Picking one crystal from crystals with the zinc-blende structure by its cohesive energy

Among 16 crystals with the zinc-blende structure, one with a cohesive energy of 2.805 eV/atom, within 0.100 eV/atom, is sought. Each candidate gets its own Hartree-Fock calculation in VASP. Structures were relaxed beforehand with AFQMC.

For guidance, the known mean atomic mass of all candidates:

```json
[
  {"candidate": "BeSe", "mean atomic mass (u)": 44},
  {"candidate": "GeC", "mean atomic mass (u)": 42},
  {"candidate": "CdTe", "mean atomic mass (u)": 120},
  {"candidate": "SiGe", "mean atomic mass (u)": 50},
  {"candidate": "BeO", "mean atomic mass (u)": 13},
  {"candidate": "BN", "mean atomic mass (u)": 12},
  {"candidate": "BeS", "mean atomic mass (u)": 21},
  {"candidate": "SnC", "mean atomic mass (u)": 65},
  {"candidate": "BAs", "mean atomic mass (u)": 43},
  {"candidate": "SiC", "mean atomic mass (u)": 20},
  {"candidate": "MgO", "mean atomic mass (u)": 20},
  {"candidate": "ZnTe", "mean atomic mass (u)": 96},
  {"candidate": "MgSe", "mean atomic mass (u)": 52},
  {"candidate": "InP", "mean atomic mass (u)": 73},
  {"candidate": "ZnS", "mean atomic mass (u)": 49},
  {"candidate": "GaSb", "mean atomic mass (u)": 96}
]
```

The choice follows earlier results for crystals with the zinc-blende structure: those with a higher mean atomic mass mostly have a lower cohesive energy.

Starting with ZnTe: 1.344 eV/atom. Since the value is too low, MgSe is tried next for its lower mean atomic mass of 52 u. It gives 2.566 eV/atom. A straight line through the last two results puts the target at a mean atomic mass of about 43 u. Of those left, BAs comes nearest (43 u) and gives 2.777 eV/atom. This is the crystal sought, and the search ends.